### Tuning the lattice parameter c of Ti2AlMoC2 (P6_3mc) by pressure

For Ti2AlMoC2 (P6_3mc), the pressure is adjusted until the lattice parameter c comes to 18.370 Å, within 0.010 Å. The lattice parameter c is calculated with r2SCAN in VASP. Runs are available only at 0, 2.5, 5 and 7.5 GPa.

At 0 GPa, the first run gives 18.526 Å. So far the result is too high. Because pressure usually shortens the lattice parameters, the search moved to 2.5 GPa. That run gave 18.446 Å. The last two runs, joined by a straight line, point to about 4.9 GPa. The next run is at 5 GPa, the nearest setting. It gives 18.372 Å. This value lies close enough to the target of 18.370 Å. The search is complete.